## Thickness of a film with (10-10) faces needed for a given density of states near the Fermi level in CrTe (NiAs type)

Runs with PBEsol in GPAW are used to find the thickness of a film with (10-10) faces at which CrTe (NiAs type) reaches a density of states near the Fermi level of 0.67 states/eV per atom. A deviation of up to 0.02 states/eV per atom is accepted. We can run at 3.5, 7, 10.5 and 14 Å. No other settings are possible.

The search begins with a run at 10.5 Å, which gives 0.60 states/eV per atom. The value is too low. With one point the direction is unclear. At 14 Å, the second run gives 0.68 states/eV per atom. The tolerance is met, so the search ends. It took two runs in total.